**Selection from crystals of space group C2/m that contain sulfur by minimum direct gap**

The task is to find, among 11 crystals of space group C2/m that contain sulfur, a crystal with a minimum direct gap of 2.595 eV, within 0.090 eV. Candidates are calculated one at a time with PBE0@PBE in GPAW 26.7.0. Prior to these calculations, the structures were relaxed with PBE. Known values of mean atomic mass for all candidates are given below.

| candidate | mean atomic mass (u) |
|---|---|
| AlGaS3 | 38.6 |
| Rb2GeS3 | 56.6 |
| AgPS3 | 47.0 |
| Ba2LaNbS6 | 69.9 |
| BiS2 | 91.0 |
| GaInS3 | 56.1 |
| SbAsTe2S | 96.8 |
| Pb5SeS4 | 124.3 |
| Pb6Te3Se2S | 151.3 |
| LuAlS3 | 59.6 |
| Pb5TeS4 | 129.2 |

Among crystals of space group C2/m that contain sulfur, those with a higher mean atomic mass have mostly had a smaller minimum direct gap in earlier results, and the search uses this as a guide.

For Pb6Te3Se2S, the first candidate, the minimum direct gap comes out as 1.634 eV. The result is too low. The next candidate, Pb5TeS4, has a lower mean atomic mass (129.2 u) and gives 1.558 eV. The result of Pb5TeS4 did not follow the working rule and moved away from the target. Other factors besides the mean atomic mass are involved, and further candidates are calculated. Since the value falls short of the target, a crystal with a lower mean atomic mass is chosen next. This is SbAsTe2S, at 96.8 u, which gives 1.335 eV. For SbAsTe2S, the result departed from the target, in contrast to the expected trend. This shows that the mean atomic mass alone does not decide the result. The search continues. Since the value falls short of the target, a crystal with a lower mean atomic mass is chosen next. This is AgPS3, at 47.0 u, which gives 3.644 eV. A linear estimate based on the last two results points to a mean atomic mass of about 69.6 u, and Ba2LaNbS6, the nearest remaining candidate at 69.9 u, yields 2.538 eV. The search ends here, since this crystal meets the target within the tolerance.